Search among crystals that contain lithium for a given transverse speed of sound

The task is to find which of 11 crystals that contain lithium has a transverse speed of sound of 3.3 km/s, within 0.1 km/s. Single-candidate runs with LDA in GPAW 26.7.0 are used.

The following table gives the mean atomic mass, known beforehand, for every candidate.

```
candidate            mean atomic mass (u)
LiAlTe2 (R-3m)                      72.28
Li6H5F (C2/m)                        5.47
Li9BiSb2 (Immm)                     42.91
CaLi2 (cubic Laves)                 17.99
CsLi3Br4 (Pm-3m)                    59.17
Li5Mg3 (Cmmm)                       13.45
Li2Zn (P6/mmm)                      26.42
BaSrLi2P2 (Imm2)                    50.13
Li2AlGaTe4 (I-4)                    77.62
Li3HF2 (C2/c)                        9.97
CaLiAs (P-6m2)                      40.65
```

Trend for crystals that contain lithium from earlier results: higher mean atomic mass, mostly lower transverse speed of sound. The search follows this trend. The search begins with Li3HF2, for which the calculated transverse speed of sound is 5.0 km/s. Too high. Moving to a higher mean atomic mass, CaLiAs (40.65 u) is calculated next and gives 3.1 km/s. Below target, so the next choice is Li2Zn, with a lower mean atomic mass of 26.42 u. It yields 2.6 km/s. The result for Li2Zn moved away from the target, against the rule of thumb. The mean atomic mass is therefore not all that counts. The search continues. Since the result falls short of the target, the search turns to Li5Mg3, whose mean atomic mass is lower, at 13.45 u. Its result is 3.2 km/s. This is within the tolerance of the target, so this crystal is the one sought.